Finding the pressure that gives VMoS4 (P-6m2) the wanted maximum atomic spin moment

Goal: find the pressure at which VMoS4 (P-6m2) has a maximum atomic spin moment of 0.733 μB, give or take 0.004 μB. Method: vdW-DF-cx in SIESTA. The settings we could run are 0, 0.5, 1, 1.5 and 2 GPa. Nothing in between was computed.

Run 1 at 0 GPa comes out at 0.770 μB.

First run: an extreme setting, and the value is too high. There is nothing further out in that direction, so the search moves the other way. 1 GPa gives 0.735 μB.

That meets the target of 0.733 μB within the tolerance. The search is finished.